Search of crystals of space group P1 for a wanted formation energy

Among 11 crystals of space group P1, one with a formation energy of −2.9699 eV/atom, within 0.0900 eV/atom, was to be found. Candidates were calculated one at a time with SevenNet-l3i5 in SevenNet. From earlier calculations, the following values of volume per atom are available for the candidates:

```
candidate,volume per atom (Å³)
AlGa3TeSeS2,26.918
AlGa3In2Sb3As3,28.730
Al3GaTeSeS2,26.766
Zr2HfGeO8,11.623
ZrTiSi2N4O2,14.935
CsAlSiO4,16.944
Ca4Zr4S7O5,19.733
YSc2In2N5,12.848
Ca4Zr4S11O,21.837
MgZnCdO3,13.771
ZrGe2S2O4,18.425
```

In the search, use was made of earlier results for crystals of space group P1, which show that a higher formation energy is mostly found together with a larger volume per atom.

1. A value of −2.2696 eV/atom was obtained for Ca4Zr4S7O5, the first candidate.
2. The result exceeded the target, and ZrTiSi2N4O2, whose volume per atom was 14.935 Å³, was chosen for its smaller volume per atom. It gave −1.7561 eV/atom.
3. The result for ZrTiSi2N4O2 moved away from the target, against the rule of thumb, so the volume per atom is not all that counts. The search was continued. To bring the result down, Zr2HfGeO8 was taken next, as its volume per atom of 11.623 Å³ is smaller. It gave −2.9287 eV/atom.

The tolerance is met, so this is the crystal that was being looked for.